The target was a band gap of 2.71 eV, within 0.10 eV, among 8 crystals of space group Pnma that contain oxygen. Calculations used AM05 in VASP 6.6.1, one candidate at a time. All structures were taken from prior relaxations with PBEsol.

The candidates and their known mean atomic masses are listed below.

```
candidate  mean atomic mass (u)
ZrO2                      41.07
SnTeO4                    51.72
CaTiO3                    27.19
YAlO3                     32.78
SnSeO4                    43.61
In2O3                     55.53
CsSO2F                    43.19
SnSO4                     35.79
```

The search drew on earlier results for crystals of space group Pnma that contain oxygen, in which a higher mean atomic mass mostly coincided with a smaller band gap. Candidate 1, In2O3, gave a band gap of 0.37 eV. Since the value fell short of the target, CsSO2F was chosen for its lower mean atomic mass of 43.19 u. Its result was 4.59 eV. The last two results, joined by a straight line, pointed to a mean atomic mass of about 48.69 u. Among the remaining crystals, SnTeO4 was closest at 51.72 u, giving 1.47 eV. Below target, so the search moved to a lower mean atomic mass: SnSeO4 (43.61 u) gave 2.66 eV. The match was found here, after four runs.